For CoSb2 (P2_1/c), the biaxial strain in the (001) plane giving a density of 7.995 g/cm³, with a tolerance of 0.010 g/cm³, was searched for. The calculations were carried out at the PET-OMat-S level using UPET. For this search, computations are limited to the settings 0, +1, +2 and +3 %.

The starting point was +3 %, for which 7.902 g/cm³ was found. So far the result is too low. It is known that stretching a crystal usually lowers its density. Accordingly, +1 % is chosen as the next setting, and 8.097 g/cm³ is obtained. Drawing a straight line through the last two points yields about +2.0 % for the target. The next run was therefore performed at +2 %, giving 7.999 g/cm³. This lies within the tolerance, and the search is ended.

In the table below, each run described above is given in the order of execution.

```
strain (%)  density (g/cm³)
3                     7.902
1                     8.097
2                     7.999
```